We seek the share of Zn replaced by Mg that brings the lattice parameter c of ZnSe (wurtzite) to 6.599 Å. The tolerance is 0.010 Å. Calculations use PBE+D3 in SIESTA. Calculations are available only at 0, 25, 50, 75 and 100 %.

The search begins at 75 %, with a result of 6.777 Å. The value lies above the target. A second run, at 50 %, gives 6.733 Å and shows the direction.

The direction is right. The step was not large enough, so we continue to 25 %. It gives 6.673 Å. The change was in the right direction but too small. We go further, to 0 %, and obtain 6.606 Å. The result lies within the tolerance. The search ends after four runs.

All runs described above are listed below in order.

| share replaced (%) | c (Å) |
|---|---|
| 75 | 6.777 |
| 50 | 6.733 |
| 25 | 6.673 |
| 0 | 6.606 |